This run series determines the biaxial strain in the (001) plane at which the mean nearest-neighbour distance of ZrTiPb2O6 (I4mm) reaches 2.031 Å, within 0.001 Å. Each run is a PBEsol calculation in ABINIT. Runs are possible only at the following settings: -2.4, -1.6, -0.8 and 0 %.

The search starts at 0 %. The result is 2.049 Å. The current value is too high. It is known that stretching a crystal usually moves its atoms apart. The search therefore moves to -0.8 %, which gives 2.041 Å. The linear estimate through the two latest points is -1.80 %. Rounded to an available setting, this is -1.6 %. The calculation there gives 2.031 Å. The result matches the target of 2.031 Å within the tolerance. No further runs are needed.